The aim is to find, among 12 crystals that contain zinc, one with a longitudinal speed of sound of 4.792 km/s to within 0.050 km/s. I compute the longitudinal speed of sound for one candidate at a time using PBEsol in GPAW. The following table lists the mean atomic mass of all candidates, which is known beforehand.

```
candidate,structure,mean atomic mass (u)
ZrZn,CsCl type,78.30
ZnAg2SiS4,I-4,54.68
ZnCdTe2,R3m,108.25
CdZnS2,P-4m2,60.48
ZnPt,P4/mmm,130.23
MgZnCdSe3,P3m1,73.17
MgZnCd2S4,P3m1,55.34
MgZn2Al3Sb3Te3,Cm,82.01
Zn3SnTe4,Pm-3m,103.16
ZnPd,P4/mmm,85.90
ZnCdSe2,P3m1,83.93
Zn3HgTe2Se2,Pmm2,101.23
```

Earlier results for crystals that contain zinc show that those with a higher mean atomic mass mostly have a lower longitudinal speed of sound. I use this trend to guide the choice of the next candidate.

1. MgZn2Al3Sb3Te3 is calculated first and gives 4.170 km/s.
2. The result falls short of the target. I therefore choose MgZnCd2S4, whose mean atomic mass is lower at 55.34 u, and obtain 4.694 km/s.
3. Too low. A crystal with a lower mean atomic mass comes next, namely ZnAg2SiS4 at 54.68 u, which gives 4.759 km/s.

This crystal is the one sought, as its value is close enough to 4.792 km/s to meet the tolerance.